# Searching crystals that contain cobalt for a wanted density of states near the Fermi level

Out of 12 crystals that contain cobalt, which one has a density of states near the Fermi level of 0.482 states/eV per atom (within 0.020 states/eV per atom)? To find out, we calculated the density of states near the Fermi level for the candidates one after the other, using TPSS in Quantum ESPRESSO. The structures we used were relaxed beforehand with a different method, PBEsol.

For every candidate the mean atomic mass is already known, and we list it here.

```
candidate	structure	mean atomic mass (u)
FeCoB2	Pmc2_1	34.1
CoSi	zinc blende	43.5
AlCoAg2	P3m1	75.4
CoSi	NiAs type	43.5
CoSi	Pmmn	43.5
CoNiCuPt	Pmmm	94.1
FeCoNiPt	Pmmm	92.1
TiTaCo6	P-6m2	72.8
TaCoRuMo	Pmmm	109.2
CoRuWMo	Pmmm	109.9
CoSi	P6_3/mmc	43.5
CoRh	Cmcm	80.9
```

Earlier results for crystals that contain cobalt show that those with a higher mean atomic mass mostly have a higher density of states near the Fermi level. We used this to guide which candidate to try.

The first candidate is CoNiCuPt, and its density of states near the Fermi level comes out as 0.898 states/eV per atom.

The result is too high. CoSi (zinc blende), with a mean atomic mass of 43.5 u, is a candidate with a lower mean atomic mass, and it gives 0.474 states/eV per atom.

This matches 0.482 states/eV per atom within the tolerance, so the search is over.